Candidates: 12 crystals that contain hafnium. Target: a degree of spin polarisation near the Fermi level of 40.59 %, within 4.00 %. Method PBE, code GPAW, one candidate per run. All calculations start from structures previously relaxed with PBEsol.

Known values of mean atomic mass for the candidates:

```
candidate            mean atomic mass (u)
HfCrN2 (P-6m2)                       64.6
HfFe2 (cubic Laves)                  96.7
HfCrN2 (P3m1)                        64.6
HfCo2 (cubic Laves)                  98.8
HfRuSn2O6 (Fm-3m)                    61.3
HfCo2Pt2 (I4/mmm)                   137.3
HfVS4 (P-4m2)                        59.6
HfVO4 (Cmmm)                         48.9
HfCoNiSi2 (I-4m2)                    70.5
CaHfMn4Si4 (C2/m)                    55.1
HfVN2 (P4/mmm)                       64.4
ZrHfVO6 (P3m1)                       46.3
```

Earlier results for crystals that contain hafnium show that those with a higher mean atomic mass mostly have a lower degree of spin polarisation near the Fermi level. This guides the choice.

For HfCo2, the first candidate, the degree of spin polarisation near the Fermi level comes out as 3.54 %. The value is below the target, so HfCoNiSi2 comes next. Its mean atomic mass, 70.5 u, is lower, and its result is 6.68 %. Too low. The next choice is HfVO4, whose mean atomic mass is lower at 48.9 u. It yields 100.00 %. Linear estimate: mean atomic mass about 62.7 u. Nearest remaining candidate: HfRuSn2O6, at 61.3 u. Result: 85.46 %. Since the value is above the target, a candidate with a higher mean atomic mass follows: HfCrN2 (P-6m2), at 64.6 u. Result: 29.25 %. To bring the value up, HfVN2 is taken next, with a lower mean atomic mass of 64.4 u. It gives 42.27 %. This is the crystal sought, and the search ends.